### Screening crystals of space group P6_3/mmc for a target mean nearest-neighbour distance

We search 11 crystals of space group P6_3/mmc for a mean nearest-neighbour distance of 2.74 Å, allowing a deviation of 0.03 Å. The calculations, one candidate at a time, use PET-OMAD-S in UPET 0.3.1. The following table shows the known mean atomic mass of all candidates.

```
candidate  mean atomic mass (u)
LiB                        8.88
Zr2SN2                    48.50
NaAlO2                    20.49
YN                        51.46
ScHfSi                    83.84
Mg2PtPb                  112.72
AlInO3                    37.96
AlInS3                    47.60
SrLiP                     41.84
ScN                       29.48
ZrC                       51.62
```

The choice of candidates is guided by earlier results for crystals of space group P6_3/mmc, in which a higher mean atomic mass mostly comes with a larger mean nearest-neighbour distance.

1. We start with ZrC, whose mean nearest-neighbour distance comes out as 2.24 Å.
2. Too low. A crystal with a higher mean atomic mass should bring us closer, so we try ScHfSi with 83.84 u, which gives 2.75 Å.

The search among the crystals is complete, since this one meets the target of 2.74 Å.